### A search through films with (001) faces for a wanted value of ionisation energy

Among 11 films with (001) faces, one with an ionisation energy of 4.45 eV, within 0.10 eV, is to be found. Candidates are calculated one by one with PW91 in GPAW. These calculations start from structures that had already been relaxed with PBEsol. For each candidate, the band gap is available from earlier calculations, as listed here.

| candidate | crystal structure | film | band gap (eV) |
|---|---|---|---|
| ZnP2(001) | P4_12_12 | 13.8 Å | 1.475 |
| ZrTiO4(001) | P2/c | 12.7 Å | 2.270 |
| Te3Se2O10(001) | – | 9 Å, Se at the surface | 2.379 |
| Li2HIO(001) | Pnma | 9.7 Å | 3.795 |
| MnO2(001) | rutile | 5.7 Å | 0.167 |
| Ti2SO3(001) | – | 9 Å, S at the surface | 1.997 |
| Ti2SeO3(001) | – | 9 Å, Se at the surface | 1.656 |
| MnWO4(001) | P2/c | 5.0 Å | 1.613 |
| PbTe(001) | rock salt | 9.7 Å | 0.839 |
| PbSe(001) | rock salt | 18.3 Å | 0.702 |
| SiO2(001) | P4_32_12 | 9.1 Å | 3.449 |

Earlier calculations on films with (001) faces show that the ionisation energy mostly increases with the band gap. This rule, which we apply only to films with (001) faces, guides the choice. Starting with SiO2(001), we find an ionisation energy of 7.67 eV. The result is above the target. The next candidate should have a smaller band gap, so we take PbSe(001) (0.702 eV) and obtain 4.43 eV. This crystal meets the requirement, and we stop here after two runs.